**Controlling the mean nearest-neighbour distance of GaAlP2 (Cm) with the biaxial strain in the (001) plane**

For GaAlP2 (Cm), we look for the biaxial strain in the (001) plane that brings the mean nearest-neighbour distance to 2.361 Å, allowing a tolerance of 0.001 Å. Each run is a PBEsol calculation in ABINIT. Only the following settings can be computed: -0.8, 0, +0.8 and +1.6 %.

A first run at -0.8 % gives a value of 2.351 Å. The result is too low. Physics helps with the next choice here: stretching a crystal usually moves its atoms apart. Following this, we move to 0 %, which gives 2.361 Å. That lies close enough to the target of 2.361 Å, and the search is complete after two runs.